Searching crystals that contain niobium for a given density of states near the Fermi level

We look among 9 crystals that contain niobium for one whose density of states near the Fermi level is 0.182 states/eV per atom, to within 0.020 states/eV per atom. Each candidate is calculated separately with BLYP in SIESTA 5.4.2.

For each candidate we already have the mean atomic mass:

| candidate | structure | mean atomic mass (u) |
|---|---|---|
| SrNb2C2 | P2/m | 59.5 |
| Sr2NbSnO6 | P4/mmm | 48.3 |
| NbMo | Cmmm | 94.4 |
| Ca2NbSbO6 | P4/mmm | 39.1 |
| Sr2ZrNbO6 | P4/mmm | 45.5 |
| NbMo3C2N2 | Pm | 54.1 |
| Ca2LaNbO6 | P4/mmm | 40.8 |
| NbRe | Cmmm | 139.6 |
| NbW | Cmmm | 138.4 |

Among crystals that contain niobium, a higher mean atomic mass has mostly gone with a higher density of states near the Fermi level in earlier results, so the search uses that.

NbMo first. Its density of states near the Fermi level is 0.670 states/eV per atom. The result is above the target, so we move to a lower mean atomic mass. Ca2NbSbO6 has 39.1 u and gives 0.146 states/eV per atom. A straight line through the last two results puts the target at a mean atomic mass of about 42.9 u. Of the candidates left, Ca2LaNbO6 comes nearest, at 40.8 u, and gives 0.175 states/eV per atom. This is the crystal that was sought, with a value matching 0.182 states/eV per atom.